The band gap of In2B3N5 (Fmm2) as a function of pressure: work so far

We want to find the pressure at which the band gap of In2B3N5 (Fmm2) comes to 2.83 eV, to within 0.01 eV, using HSE06@PBE calculations in GPAW 26.7.0. The crystal structures were relaxed beforehand with rev-vdW-DF2, a different method from the one used for these values. The calculations can be done at 0, 0.5, 1 and 1.5 GPa and at no other settings.

Our first calculation was done at 0 GPa. It gives 2.98 eV. The first run already used the setting at the end of the range, and its value came out too high. Only settings on one side remain, so the next run used 0.5 GPa, which gave 2.96 eV. The change went the right way but fell short. Moving on to 1 GPa gives 2.91 eV. The last two runs define a straight line that crosses the target at about 1.80 GPa. At 1.5 GPa, the closest setting we can use, the result is 2.83 eV. The value is within the tolerance, and we stopped the search at this point, after four runs in total.